**Strain along [0001] under uniaxial stress as a control on the minimum direct gap of ScGaN2 (R-3m)**

At which strain along [0001] under uniaxial stress would the minimum direct gap of ScGaN2 (R-3m) come to 2.60 eV, within 0.01 eV? We answered this with PBE runs in VASP. Only the settings -1.5, -0.75, 0, +0.75 and +1.5 % were accessible to the calculations.

Starting at -0.75 %, we obtained 2.65 eV. The result exceeded the target. To find the direction, a second run followed at +0.75 %, which gave 2.60 eV. It was within the tolerance, so the search stopped there.